**Selecting from crystals of three elements by density**

Among 10 crystals of three elements, one with a density of 6.04 g/cm³ is sought. The tolerance is 0.40 g/cm³. Candidates are calculated one after another with rSCAN in VASP.

Each candidate appears below with its known mean atomic mass.

| candidate | structure | mean atomic mass (u) |
|---|---|---|
| ScBN2 | P4/mmm | 20.9 |
| HfWN2 | P-6m2 | 97.6 |
| ZnNi2O4 | spinel | 35.3 |
| Fe2Co21B6 | Fm-3m | 48.8 |
| HfTiO4 | Pmmm | 48.4 |
| In4AsP3 | Cm | 78.4 |
| SrSn3Te4 | Pm-3m | 119.3 |
| NiAu2Sn | Heusler | 142.8 |
| Hf3AlC | Pm-3m | 114.9 |
| Mg3ZnO4 | Pmmm | 25.3 |

For crystals of three elements, earlier results link mean atomic mass and density. A higher value of one mostly comes with a higher value of the other. The choice of candidates follows this.

1. The first candidate is HfWN2. Its density comes out as 15.02 g/cm³.
2. This is above the target. The next crystal is ScBN2, whose mean atomic mass of 20.9 u is lower. It gives 3.74 g/cm³.
3. The straight line through the last two results points to a mean atomic mass of about 36.5 u. The next candidate is ZnNi2O4, at 35.3 u. Its value is 6.00 g/cm³.

The tolerance is met. The search ends after three runs.